# A crystal with the wanted substitution energy among phosphorus-doped crystals

Which of these 15 phosphorus-doped crystals has a substitution energy of 7.8 eV, within 0.3 eV? I calculated the substitution energy one candidate at a time with MACE-MPA-0 in MACE. The table lists the change in volume per atom of each candidate, known from previous calculations.

| candidate | crystal structure | defect | change in volume (%) |
|---|---|---|---|
| NiAsSe | P2_13 | P-doped, cell of 24 atoms | -1.28 |
| ZrO2 | P4_2/nmc | P-doped, cell of 24 atoms | 5.97 |
| ZnCd4Se2S3 | R3m | P-doped, cell of 30 atoms | 0.14 |
| Ca4BiAs | I4mm | P-doped, cell of 30 atoms | -0.39 |
| GdTaO4 | C2/c | P-doped, cell of 24 atoms | 4.09 |
| TaNbCN | P3m1 | P-doped, cell of 32 atoms | 2.70 |
| ZnAl2O4 | spinel | P-doped, cell of 28 atoms | 4.73 |
| Al3InSb4 | P-43m | P-doped, cell of 32 atoms | -2.28 |
| Si3GeC2 | I-4m2 | P-doped, cell of 30 atoms | 3.82 |
| LaGd3O6 | Pm | P-doped, cell of 30 atoms | 5.32 |
| Nb2CS | P6_3/mmc | P-doped, cell of 32 atoms | 1.74 |
| Si3Ge11 | R3m | P-doped, cell of 42 atoms | -0.37 |
| FeReAs | P-62m | P-doped, cell of 27 atoms | -1.02 |
| MgSiAs2 | I-42d | P-doped, cell of 32 atoms | -0.84 |
| TaSiC2 | P3m1 | P-doped, cell of 32 atoms | 2.78 |

The choice leans on earlier results for phosphorus-doped crystals, where a larger change in volume per atom has mostly meant a higher substitution energy. I started with P-doped Si3Ge11, which gives a substitution energy of 0.0 eV. Too low. Going to a larger change in volume per atom, I picked P-doped ZrO2 (5.97 %), which gives 7.6 eV. That matches the target of 7.8 eV, and the search is done after two runs.